### Searching over the pressure for a wanted lattice parameter c of La2LuAl3O9 (Cmmm)

Here we search for the pressure that gives La2LuAl3O9 (Cmmm) a lattice parameter c of 3.691 Å, to within 0.002 Å. The calculations are done with PET-MAD-S 1.6, using UPET. The settings available to us are limited to 0, 2.5, 5 and 7.5 GPa, so the search has to stay within these values.

We begin at 0 GPa. This first run gives 3.735 Å. At this point the result is too high. Here a basic fact helps us: pressure usually shortens the lattice parameters. Following it, we choose 2.5 GPa for the next run and obtain 3.720 Å. The last two runs define a straight line, and that line reaches the target near 7.3 GPa. The closest setting on offer is 7.5 GPa. It gives 3.692 Å. Because this is within the tolerance, the search is finished after three runs.